Question: what pressure gives Hf5MoC4 (P-3m1) a change in volume per atom of −1.315 %, within 0.200 %? The runs below use PBEsol as implemented in GPAW. Runs are available at 2, 4, 6 and 8 GPa and at no other settings.

I start at 6 GPa and obtain −3.487 %. The value falls short of the target. With only one run I cannot tell which way to go, so I try 2 GPa, which gives −1.238 %. This meets the target within the tolerance, which ends the search after two runs. By interpolation, the setting for exactly −1.315 % is about 2.14 GPa.